Which of 9 crystals of space group P3m1 that contain carbon has a mean nearest-neighbour distance of 2.19 Å, within 0.01 Å? To find out, the mean nearest-neighbour distance is calculated with SCAN in VASP, one candidate at a time. The mean atomic mass of all candidates is already available and is shown below.

```
candidate  mean atomic mass (u)
Ge5C                       62.5
TaSi4C5                    35.3
Si4SnC5                    29.1
TaNbC                      95.3
Si3Sn2C                    55.6
NbVCN                      42.5
ZrWC                       95.7
TiTaNb2C2                  73.1
Si4GeC5                    24.5
```

Past results for crystals of space group P3m1 that contain carbon suggest that a higher mean atomic mass mostly comes with a larger mean nearest-neighbour distance. The search leans on that tendency when picking candidates.

To start with, TiTaNb2C2 is calculated and gives 2.17 Å.

That is too low, so the next candidate should have a higher mean atomic mass: TaNbC, with 95.3 u. It gives 2.18 Å.

With that, the target of 2.19 Å is met within the tolerance, and the search has found its crystal after two runs.